The search covers 10 crystals that contain phosphorus, with the aim of finding a minimum direct gap of 2.7 eV (tolerance 0.1 eV). Candidates were calculated one after another with HSE06@PBE in GPAW 26.7.0. All crystal structures were relaxed beforehand with PBE. For all candidates, the mean atomic mass is already known and is given in the following table.

```
candidate   structure  mean atomic mass (u)
CdGeP2          I-42d                 61.75
GaBP2            P3m1                 35.62
AlInP2          P-4m2                 50.94
Zn2GeP2Cl2         C2                 48.03
Li2PdP2O7        Imma                 24.52
KZnP         P6_3/mmc                 45.15
Ga4InAs4P          Cm                 72.44
Al2GaP3            Cc                 36.10
GaB2P3           P3m1                 30.71
Tl6SbPO6           Cm                105.36
```

For crystals that contain phosphorus, earlier results indicate that the minimum direct gap tends to be smaller when the mean atomic mass is higher. This was used to select the next candidate. Starting with GaB2P3, the minimum direct gap comes out as 2.0 eV. To raise the result, a candidate with a lower mean atomic mass was selected: Li2PdP2O7, with 24.52 u. It gives 2.7 eV. This crystal is the one sought, and the search ends after two runs.